## Locating the uniaxial strain along x at which BN (wurtzite) attains a given band gap

At what uniaxial strain along x does the band gap of BN (wurtzite) reach 5.23 eV, within 0.01 eV? We answer this with PBE calculations in the unnamed code. Runs are limited to -3, -2.4, -1.8, -1.2, -0.6 and 0 %, and no intermediate settings are available.

The first run, at -2.4 %, gives 5.01 eV. The value falls short of the target. Since one run alone does not indicate the direction, we try -3 % next and obtain 4.95 eV. The last two results define a straight line that meets the target at about -0.20 %. At 0 %, the nearest setting available, the value is 5.23 eV. This agrees with the target of 5.23 eV within the tolerance, and the search ends after three runs.

The table below gives the complete set of runs described here, in chronological order.

| strain (%) | band gap (eV) |
|---|---|
| -2.4 | 5.01 |
| -3 | 4.95 |
| 0 | 5.23 |